## BaTi2O5 (C2): matching a target band gap by varying the biaxial strain in the (100) plane

The task was to set the biaxial strain in the (100) plane so that BaTi2O5 (C2) had a band gap of 2.07 eV, within 0.01 eV. Calculations with PBEsol in Quantum ESPRESSO answered it. Runs were possible only at -3.6, -2.4, -1.2 and 0 %.

We started at 0 %. The result was 2.11 eV. The first run sat at the edge of the available settings, and its value came out too high. That left one side to search. -1.2 % came next and gave 2.07 eV. That met the tolerance. The search was over after two runs.